Which of 14 crystals that contain germanium has an effective electron mass of 0.18 mₑ, within 0.02 mₑ? We calculate the effective electron mass for one candidate at a time with rev-vdW-DF2 in VASP. Earlier calculations provide the minimum direct gap for all candidates, as listed here.

```
candidate           minimum direct gap (eV)
Ge3SnBr8 (P-6m2)                      2.208
MgGeSn4O6 (P4mm)                      1.064
GeSnTeSe (P2_1/m)                     0.453
GeO (P4/nmm)                          1.868
MgGeO2 (Cmc2_1)                       2.399
Ge5O6 (P2_1/c)                        2.226
Ga2Ge4O11 (P-1)                       1.746
ZnGeO2 (P4/nmm)                       2.093
Ge3SnI8 (P3m1)                        1.606
In2Ge2O5 (P-3m1)                      0.430
GeSn3O4 (P2_1)                        1.458
Ge2Bi3SbTe8 (Pm)                      0.443
In2GeBi2S7 (P-3m1)                    0.921
GeSnCl4 (C2/m)                        2.520
```

For crystals that contain germanium, earlier results link the two properties. Those with a larger minimum direct gap mostly have a larger effective electron mass. The next candidate is chosen on this basis.

The first candidate is GeSn3O4. Its effective electron mass comes out as 0.39 mₑ. Above the target, so we move to a smaller minimum direct gap. In2GeBi2S7 has 0.921 eV and gives 0.28 mₑ. A straight line through the last two results points to a minimum direct gap of about 0.433 eV. So In2Ge2O5, with 0.430 eV, is next. This gives 0.18 mₑ. This is the one that was looked for. The search stops after three runs.